Identifying a candidate with the required effective hole mass among crystals of three elements

Which of 14 crystals of three elements has an effective hole mass of 0.7 mₑ, within 0.1 mₑ? To answer this, candidates are calculated one after another using LAK in VASP 6.6.1. Prior to these calculations, all structures had been relaxed using PBEsol.

Earlier calculations give the following values of band gap for the candidates.

| candidate | structure | band gap (eV) |
|---|---|---|
| V2CdO6 | C2/m | 2.998 |
| MgV2O6 | C2/m | 2.965 |
| Zr2Se3S | C2 | 1.814 |
| Ti2GeO6 | C222 | 4.425 |
| MgCd2S3 | Pmn2_1 | 2.450 |
| Sn2Se3S | C2 | 1.946 |
| GaCuTe2 | I-42d | 1.001 |
| Mn3Se2S | C2/m | 1.578 |
| Cd5SeS4 | R3m | 1.549 |
| TiSiC2 | P-4m2 | 1.080 |
| Au3PS4 | Pmn2_1 | 1.454 |
| Y2GaN3 | P3m1 | 1.511 |
| TiSnS4 | Imma | 0.473 |
| HfSnO4 | Pmmm | 2.997 |

Among crystals of three elements, a larger band gap has mostly gone with a larger effective hole mass in earlier results. This trend is used to choose which candidate to try.

Sn2Se3S is taken first, and its effective hole mass is 0.5 mₑ.

This is too low, so a crystal with a larger band gap comes next: MgV2O6, whose band gap is 2.965 eV. It gives 3.3 mₑ.

With the value above the target, a candidate with a smaller band gap is needed, and MgCd2S3 (2.450 eV) gives 0.7 mₑ.

This meets the target of 0.7 mₑ to within tolerance, and the search among the crystals ends.